## HfZn2 (cubic Laves): setting the distance to the site's neighbours by adjusting the share of Hf replaced by Ta

The aim was a distance to the site's neighbours of 3.030 Å for HfZn2 (cubic Laves), within 0.002 Å, by adjusting the share of Hf replaced by Ta. All runs were PBEsol calculations in VASP 6.6.1. Bear in mind that the only settings available for runs are 0, 6.25, 12.5 and 25 %.

The first run, at 12.5 %, gave 2.995 Å.

Too low, then, though from one point there's no telling which way to go. I therefore did a second run at 25 %, which came out at 2.992 Å.

Since the last step took the value further from the target, I switched to 6.25 %, on the other side, which gave 2.997 Å.

The last step helped but fell short, so the next run went further, to 0 %. The result was 3.031 Å.

That falls within the tolerance, so no further runs were needed.

Interpolating between the runs, exactly 3.030 Å would be reached at about 0.18 %.

I've listed every run below in the order it was carried out.

| share replaced (%) | mean distance to neighbours (Å) |
|---|---|
| 12.5 | 2.995 |
| 25 | 2.992 |
| 6.25 | 2.997 |
| 0 | 3.031 |